Finding the share of Mo replaced by Ta at which Mo (bcc) reaches a target density

At which share of Mo replaced by Ta does the density of Mo (bcc) reach 10.22 g/cm³, within 0.30 g/cm³? We answer this with EAM calculations in LAMMPS. Only a fixed set of settings can be used. These are 0, 25, 50, 75 and 100 %.

The first setting is 100 %. It gives 16.68 g/cm³.

We started at an extreme setting. The value there is too high. This leaves settings on one side only. Next comes 50 %, with a result of 13.75 g/cm³.

This is closer, but still short of the target. The next run is at 25 %, further on. The result is 12.09 g/cm³.

Still not there. We continue in the same direction to 0 %, which gives 10.19 g/cm³.

It is within the tolerance. So four runs were enough to reach the target.

By interpolation, the setting for exactly 10.22 g/cm³ is about 0.4 %.